Finding the share of Al replaced by Ga for a target band gap in AlF3 (ReO3 type)

The question is at which share of Al replaced by Ga the band gap of AlF3 (ReO3 type) reaches 6.119 eV, within 0.200 eV. Calculations with PBE in VASP 6.6.1 answer it. All structures had already been relaxed with PBEsol. This is a different method from the one used for the values. Runs can be carried out at 0, 25, 50, 75 and 100 % and at no other settings.

At 50 %, the first run gives 5.295 eV. The first value lies below the target. One run cannot tell which way to move. A second run at 75 % gives 4.588 eV.

Drawing a straight line through the last two results gives about 21 % for the target. The nearest setting available is 25 %. It yields 6.217 eV. The result lies within the tolerance. The search took three runs in total.